Crystals of space group Cmmm: identification of a crystal with a specified net spin moment per atom

A crystal with a net spin moment per atom of 0.955 μB (tolerance 0.070 μB) is sought among 11 crystals of space group Cmmm. Each candidate is calculated in turn, using revPBE in GPAW. Geometries: relaxed earlier with PBEsol. The density of states near the Fermi level of each candidate, taken from earlier calculations, is listed below.

\begin{tabular}{lr}
\hline
candidate & DOS within 0.2 eV of the Fermi level (states/eV per atom) \\
\hline
NbRuO4 & 0.660 \\
Fe2Co3Pt & 0.814 \\
TiTaO4 & 0.503 \\
NbFeSe2O2 & 0.637 \\
AgRu & 1.197 \\
NbVO4 & 0.540 \\
Co3Cu2Pt & 1.236 \\
MnCrO4 & 0.313 \\
IrRu & 1.478 \\
Co2NiPt3 & 1.057 \\
Fe3Co2Ni & 0.876 \\
\hline
\end{tabular}

The selection was guided by earlier results for crystals of space group Cmmm, according to which those with a higher density of states near the Fermi level mostly have a larger net spin moment per atom. For TiTaO4, taken first, the net spin moment per atom is found to be 0.110 μB. This is too low, so a crystal with a higher density of states near the Fermi level is taken next: Co2NiPt3, with 1.057 states/eV per atom. It gives 0.928 μB. The crystal sought is therefore this one. No further candidates were examined.